Which of the crystals that contain arsenic meets the band gap requirement

We calculate the band gap of 9 crystals that contain arsenic one by one with SOGGA11 in VASP until one lands within 0.040 eV of 0.476 eV.

The following table gives the mean nearest-neighbour distance of the candidates, taken from earlier calculations.

<table>
<tr><th>candidate</th><th>structure</th><th>mean nearest-neighbour distance (Å)</th></tr>
<tr><td>Zn2GeSnAs4</td><td>I-4</td><td>2.472</td></tr>
<tr><td>ZnSnAs2</td><td>I-42d</td><td>2.512</td></tr>
<tr><td>Hf3As4</td><td>C2/m</td><td>2.680</td></tr>
<tr><td>Lu2BiAs</td><td>P4/nmm</td><td>2.803</td></tr>
<tr><td>NbAs</td><td>I4_1md</td><td>2.633</td></tr>
<tr><td>Ga4AsP3</td><td>P-43m</td><td>2.381</td></tr>
<tr><td>CaAlAsO</td><td>P6_3mc</td><td>2.090</td></tr>
<tr><td>TaAs</td><td>rock salt</td><td>2.652</td></tr>
<tr><td>Ga3AlAs4</td><td>Amm2</td><td>2.453</td></tr>
</table>

Within crystals that contain arsenic, a larger mean nearest-neighbour distance mostly means a smaller band gap, as earlier results show. This trend steers the selection.

The search begins with CaAlAsO. Its band gap comes out at 2.049 eV. Too high. The next choice is ZnSnAs2, with a larger mean nearest-neighbour distance of 2.512 Å, and it returns 0.157 eV. The linear estimate from the last two results points to a mean nearest-neighbour distance near 2.441 Å. We take Ga3AlAs4 (2.453 Å), the nearest of those left, and get 0.879 eV. A linear estimate places the target at about 2.486 Å in mean nearest-neighbour distance, so we run Zn2GeSnAs4, whose mean nearest-neighbour distance of 2.472 Å is nearest. The result is 0.328 eV. The search ends without a match. The results so far and the search rule put the wanted crystal at a mean nearest-neighbour distance between 2.453 Å and 2.472 Å, but no untried candidate falls in that range. The closest result belongs to Zn2GeSnAs4, at 0.328 eV.